### Screening crystals that contain silver for a target elastic constant C44

Using vdW-DF-cx in SIESTA, we calculate the elastic constant C44 of 8 crystals that contain silver one by one until we find an elastic constant C44 of 18 GPa within 3 GPa.

Earlier calculations give the mean nearest-neighbour distance of each candidate, as listed in the table below.

| candidate | structure | mean nearest-neighbour distance (Å) |
|---|---|---|
| Cd2AgAu | Heusler | 2.8782 |
| Li2InAg | F-43m | 2.8435 |
| GaAgTe2 | P-4m2 | 2.6983 |
| AgGaS2 | P-4m2 | 2.3738 |
| ZnAg2SnS4 | I-42m | 2.4203 |
| Ni2AgSn | Heusler | 2.6620 |
| Zn2AgAu | Heusler | 2.7115 |
| Li2AgAu | Heusler | 2.6930 |

For crystals that contain silver, earlier results suggest a simple rule: a larger mean nearest-neighbour distance usually means a higher elastic constant C44. We let this rule steer the search.

We start with ZnAg2SnS4 and obtain 23 GPa.

That is too high, so the next candidate has a smaller mean nearest-neighbour distance: AgGaS2, with 2.3738 Å. It gives 18 GPa.

So this is the crystal we were looking for.